The task is to find a crystal with a minimum direct gap of 0.67 eV, within 0.09 eV, among 14 crystals of four elements. Each candidate is calculated separately with PBEsol in VASP.

The following table gives the formation energy of the candidates. The values come from earlier calculations.

<table>
<tr><th>candidate</th><th>formation energy (eV/atom)</th></tr>
<tr><td>CaAlAsO (P6_3mc)</td><td>-1.89</td></tr>
<tr><td>MgPb2TeSe2 (I4/mmm)</td><td>-0.64</td></tr>
<tr><td>TiSnPb2O6 (P2_1/c)</td><td>-1.95</td></tr>
<tr><td>Ge4Sn3Te3Se4 (R3m)</td><td>-0.25</td></tr>
<tr><td>SrCaPb2O6 (I-42m)</td><td>-1.77</td></tr>
<tr><td>NaZr2AlO6 (Pmm2)</td><td>-2.89</td></tr>
<tr><td>YGaIn4N6 (P3)</td><td>-0.38</td></tr>
<tr><td>KYHf2S6 (Amm2)</td><td>-1.54</td></tr>
<tr><td>Al2InBN4 (P3m1)</td><td>-0.72</td></tr>
<tr><td>Sc2Ga3InN6 (Pm)</td><td>-0.71</td></tr>
<tr><td>Al4Sb2AsP (Pm)</td><td>-0.27</td></tr>
<tr><td>Y2AlInN4 (R3m)</td><td>-1.11</td></tr>
<tr><td>NbCuSO2 (Cc)</td><td>-1.54</td></tr>
<tr><td>SrLaAlO4 (I4mm)</td><td>-3.29</td></tr>
</table>

Among crystals of four elements, a higher formation energy has in earlier results mostly gone together with a smaller minimum direct gap. The search draws on this tendency.

The first candidate is MgPb2TeSe2. Its minimum direct gap comes out as 0.93 eV.

Too high a result points to a crystal with a higher formation energy. The choice is YGaIn4N6, with -0.38 eV/atom. It yields 0.74 eV.

The result falls within the tolerance around the target. This crystal is therefore the one looked for, found after two runs.